**Matching a wanted elastic constant C11 within crystals with the zinc-blende structure**

We are looking among 11 crystals with the zinc-blende structure for one with an elastic constant C11 of 49.86 GPa, give or take 3.00 GPa. Each candidate is calculated separately with PET-OMat-S in UPET.

We already have the mean nearest-neighbour distance for all candidates from earlier calculations. Here they are.

```
candidate  mean nearest-neighbour distance (Å)
GaP                                       2.38
CuI                                       2.62
CdS                                       2.57
AlP                                       2.38
CaTe                                      3.08
ZnO                                       2.00
CuBr                                      2.47
BeSe                                      2.24
InP                                       2.58
CuF                                       2.10
CuCl                                      2.34
```

Earlier results for crystals with the zinc-blende structure show that those with a larger mean nearest-neighbour distance mostly have a lower elastic constant C11. We use this to choose the next candidate. For InP, the first candidate, the elastic constant C11 is 84.80 GPa. Too high, which points to a larger mean nearest-neighbour distance. CuI, at 2.62 Å, gives 48.80 GPa. This is the crystal we were after, found after two runs.